For SnBiPS6 (R3), the density should come to 4.63 g/cm³, within 0.01 g/cm³, and the task is to find the biaxial strain in the (0001) plane that does this. Calculations are made with r2SCAN+D3(BJ) in VASP. For reference, the settings that can be run are -1.5, 0, +1.5 and +3 %. Values in between cannot be computed directly.

First run: at 0 %, the value is 4.66 g/cm³. So far the result is too high. It is known that stretching a crystal usually lowers its density. That points to +3 % as the next setting, and it gives 4.54 g/cm³. With the target between the runs at 0 % and +3 %, the next one is at +1.5 %, giving 4.61 g/cm³. The available settings do not allow a result within the tolerance of the target. The two neighbours 0 % and +1.5 % bracket the target of 4.63 g/cm³, but both miss it. The better of them is +1.5 %, with 4.61 g/cm³. Drawing a straight line between their results, the target is reached at about +0.9 %.